Runs with PBE in GPAW 26.7.0 are used to find the biaxial strain in the (111) plane at which LaAlO3 (cubic perovskite) reaches a maximum zone-centre phonon frequency without LO shift of 599 cm⁻¹. A deviation of up to 3 cm⁻¹ is accepted. Calculations can be done for 0, +1.5, +3 and +4.5 % and for no other setting.

A run at 0 % comes first. It gives 648 cm⁻¹. The first run sat at the edge of the available settings. Its value came out too high. All remaining candidates lie on one side, and +3 % is next. It yields 600 cm⁻¹. This is close enough to the target of 599 cm⁻¹. The search is complete.